At which thickness of a film with (10-10) faces does the mean nearest-neighbour distance of MoN (P6_3/mmc) reach 2.1160 Å, within 0.0020 Å? Calculations with PET-OMAD-S in UPET 0.3.1 answer this question. At present, runs can be set up at 4.9, 7.4, 9.9 and 12.4 Å only.

Starting at 4.9 Å, the calculation yields 2.0808 Å.
A value that is too low, from a first run at an extreme setting, leaves settings on one side only. Next in line was 7.4 Å, which gave 2.0986 Å.
Moving further in the same direction, to 9.9 Å, yields 2.1102 Å.
At 12.4 Å, beyond the last setting in the same direction, the result is 2.1164 Å.
Since the result falls within the tolerance of the target, the search ends.